The density of TaVO5 (P2_1/m) was to be brought to 5.95 g/cm³, within 0.03 g/cm³, by choosing the pressure. Each run used r2SCAN in VASP. Runs were possible only at 0, 5, 10 and 20 GPa.

Run 1 was made at 0 GPa and gave 5.73 g/cm³.

The value so far was too low. Since pressure raises the density, the next run used 5 GPa, which gave 5.89 g/cm³.

Since the last step had not gone far enough, the search continued to 10 GPa, which gave 6.03 g/cm³.

The target, 5.95 g/cm³, was bracketed by 5 GPa and 10 GPa but not reached within the tolerance by either. Of the two, 5 GPa was closer and gave 5.89 g/cm³. On a straight line between the results, the target fell at about 7.1 GPa.

The runs were carried out in the following order.

| pressure (GPa) | density (g/cm³) |
|---|---|
| 0 | 5.73 |
| 5 | 5.89 |
| 10 | 6.03 |